The search covers 10 films that contain gallium, looking for a surface energy of 0.723 J/m² with a tolerance of 0.050 J/m². Each candidate is calculated separately with PET-OMAD-S+D3(BJ) in UPET 0.3.1.

For each candidate, the mean nearest-neighbour distance is known from earlier calculations and appears in the following table.

```
candidate	crystal structure	film	mean nearest-neighbour distance (Å)
Ga3In2P5(11-20)	R3m	4.0 Å	2.3483
Sc2GaN3(001)	I4/mmm	6.6 Å	2.0914
AlGa4Sb5(11-20)	R3m	4.3 Å	2.6015
Ga2InAs2P(11-20)	P3m1	8.1 Å	2.4078
Al3Ga2As3P2(11-20)	R3m	4.0 Å	2.3513
AlGaInN3(11-20)	P3m1	9.8 Å	1.9083
AlGa2As2P(11-20)	P3m1	5.9 Å	2.3789
GaAlN2(11-20)	P3m1	4.8 Å	1.8407
AlGa2Sb3(100)	I-4m2	8.8 Å	2.6290
GaAlP2(11-20)	P3m1	11.5 Å	2.3214
```

Earlier results for films that contain gallium show that those with a larger mean nearest-neighbour distance mostly have a lower surface energy, and this guides the choice of candidates.

For Al3Ga2As3P2(11-20), the first candidate, the result is 0.932 J/m².

A value that is too high calls for a larger mean nearest-neighbour distance, so Ga2InAs2P(11-20), whose mean nearest-neighbour distance is 2.4078 Å, is calculated next, giving 0.852 J/m².

The value is too high, which points to a larger mean nearest-neighbour distance. The next candidate, AlGa4Sb5(11-20) at 2.6015 Å, gives 0.711 J/m².

This crystal meets the target of 0.723 J/m², so the search ends after three runs.